Calculations with LDA, performed in CP2K, are used to determine the biaxial strain in the (001) plane at which the mean nearest-neighbour distance of ZnCu2GeTe4 (I-4) equals 2.5530 Å to within 0.0010 Å. Calculations are available only at the following settings: -1.6, -0.8, 0, +0.8 and +1.6 %.

The search begins at -0.8 %, where the result is 2.5426 Å. The result up to this point is too low. Given that stretching a crystal usually moves its atoms apart, the setting +0.8 % is examined next. It gives 2.5532 Å. This value satisfies the tolerance, and the search therefore ends.